**Finding a crystal with a target surface energy among films that contain indium**

This section describes a search among 13 films that contain indium for a surface energy of 1.6 J/m², within a tolerance of 0.1 J/m². Each candidate was calculated in turn with PET-OMat-S as implemented in UPET. The following table lists the mean nearest-neighbour distance of each candidate, taken from earlier calculations.

```
candidate           crystal structure    film  mean nearest-neighbour distance (Å)
Ga2In3As3P2(11-20)                R3m   8.2 Å                               2.4985
In2SbP(11-20)                    P3m1  13.3 Å                               2.6417
LaInRh2Sb(100)                   I4mm   4.4 Å                               2.6209
In2S3(0001)                      R-3c   8.8 Å                               2.6065
InN(10-10)                   wurtzite   6.1 Å                               2.0905
AlGaInN3(010)                      Cm   8.1 Å                               1.9197
Ga2In3(100)                    I4/mmm   5.1 Å                               3.0555
AlGa2In2P5(010)                    Cm   6.0 Å                               2.4003
ScInN2(010)                      C2/m   8.2 Å                               2.1850
AgInTe2(100)                  P-42_1m  14.7 Å                               2.7351
GaInAs2(100)                   Pmn2_1   6.2 Å                               2.5253
InHg(11-20)                      R-3m  11.1 Å                               3.0800
InFeCo2(110)                  Heusler   6.2 Å                               2.5299
```

Earlier results for films that contain indium show that those with a larger mean nearest-neighbour distance mostly have a lower surface energy. We use this to guide the choice of candidates.

The first candidate is In2SbP(11-20), whose surface energy comes out as 0.3 J/m².

This is below the target, so we turned to AlGaInN3(010), whose mean nearest-neighbour distance of 1.9197 Å is smaller. Its result is 1.6 J/m².

This crystal therefore meets the requirement, and no further candidates need to be calculated.